## Control of the lattice parameter c of TiO2 (P6_222) by share of Ti replaced by Ge

This search seeks the share of Ti replaced by Ge at which the lattice parameter c of TiO2 (P6_222) equals 5.96 Å within 0.03 Å, computed with PBEsol in VASP. Calculations are available only at 0, 33.3, 66.7 and 100 %.

At 100 %, the result is 5.90 Å.

An end setting was tried first, and its result fell below the target. Settings on one side are left, so 66.7 % is run next, yielding 6.05 Å.

The neighbouring settings 66.7 % and 100 % bracket the target of 5.96 Å, but neither result is within tolerance. The closest is 100 %, with 5.90 Å. Linear interpolation between the two reaches the target at about 87 %.